This search asks which of 11 crystals that contain selenium reaches a band gap of 1.615 eV, within 0.040 eV. The band gap is computed for a single candidate at each step, with r2SCAN+D3(BJ) in GPAW. Structural relaxation was done in a separate step with PBE+D3(BJ), ahead of these calculations. Below, each candidate is listed with its mean atomic mass, which we already know.

<table>
<tr><th>candidate</th><th>structure</th><th>mean atomic mass (u)</th></tr>
<tr><td>GaCuSb2Se5</td><td>P3m1</td><td>86</td></tr>
<tr><td>As2Se3</td><td>C2/m</td><td>77</td></tr>
<tr><td>LiSe2ClO2</td><td>Imm2</td><td>39</td></tr>
<tr><td>HgPbSe2</td><td>R3m</td><td>141</td></tr>
<tr><td>Al8Se7S</td><td>P3m1</td><td>50</td></tr>
<tr><td>Ga8Se7S</td><td>P3m1</td><td>71</td></tr>
<tr><td>InBiTeSe2</td><td>R3m</td><td>122</td></tr>
<tr><td>GaIn3Se4</td><td>Pm</td><td>91</td></tr>
<tr><td>Al2SeS</td><td>P3m1</td><td>41</td></tr>
<tr><td>GaInSe2</td><td>Pm</td><td>86</td></tr>
<tr><td>Ga2SeS</td><td>P6_3mc</td><td>63</td></tr>
</table>

Earlier results give us a hint for crystals that contain selenium. Those whose mean atomic mass is higher mostly have a band gap that is smaller, so we pick candidates with that in mind.

We start with GaIn3Se4, whose band gap comes out as 0.704 eV. The value falls short, so we look for a lower mean atomic mass. Al2SeS has 41 u and gives 1.628 eV. That matches the target of 1.615 eV, so this is the crystal we were looking for, found after two runs.